This section finds, by PBE+SOC calculations in VASP, the strain along [001] under uniaxial stress at which the volume per atom of BaSnO3 (cubic perovskite) comes within 0.006 Å³ of 14.561 Å³. Calculations are available only at -1.5, -1, -0.5 and 0 %.

The search begins at 0 % with a result of 14.675 Å³. The result is too high. The next setting, -0.5 %, was taken on the side indicated by the fact that stretching a crystal usually gives it more volume. It gave 14.636 Å³. The straight line through the previous two results meets the target at roughly -1.46 %, so the next run is at -1.5 %, the closest setting available. It gives 14.559 Å³. The deviation from the target 14.561 Å³ is within the tolerance, so the search stops here.